Target shear modulus in crystals of space group R-3m

Candidates: 12 crystals of space group R-3m. Target shear modulus 87.74 GPa ± 5.00 GPa. One calculation per candidate, SevenNet-l3i5, SevenNet 0.13.0.

Known values of mean nearest-neighbour distance from previous calculations, per candidate:

| candidate | mean nearest-neighbour distance (Å) |
|---|---|
| ScAgO2 | 2.1091 |
| Nb2BC | 2.2649 |
| Co2Ni3Si10 | 2.3046 |
| InCd2N | 2.5762 |
| Al4InN5 | 2.0796 |
| Eu2TeSe | 3.1528 |
| Pd3Bi2O2 | 2.3329 |
| ScAuO2 | 2.0922 |
| Nb2CO | 2.2190 |
| AuPt | 2.8599 |
| Sc2GeTe2Se2 | 2.6850 |
| NaAlO2 | 2.0586 |

Among crystals of space group R-3m, those with a larger mean nearest-neighbour distance have mostly had a lower shear modulus in earlier results, so the search uses mean nearest-neighbour distance as a guide.

1. The first candidate, AuPt, gives 39.77 GPa.
2. Below target, so smaller mean nearest-neighbour distance next: InCd2N, mean nearest-neighbour distance 2.5762 Å, gives 14.69 GPa.
3. Away from the target with InCd2N, contrary to what mean nearest-neighbour distance suggested. Continuing the search. To bring the result up, NaAlO2 is calculated next, with a smaller mean nearest-neighbour distance of 2.0586 Å. It gives 87.17 GPa.

Result for NaAlO2: 87.17 GPa. Within tolerance. Search ends.